The aim is the strain along [110] under uniaxial stress at which SrSe (rock salt) has a mean nearest-neighbour distance of 3.061 Å, within 0.001 Å. Runs with LDA in SIESTA are used to find it. Runs are available only at -2.4, -1.6, -0.8 and 0 %.

The first run, at −1.6 %, gives 3.055 Å. So far the value was too low. The next setting, −0.8 %, lies on the side indicated by the fact that stretching a crystal usually moves its atoms apart. Its result was 3.061 Å. The target of 3.061 Å is met within the tolerance, and the search is complete.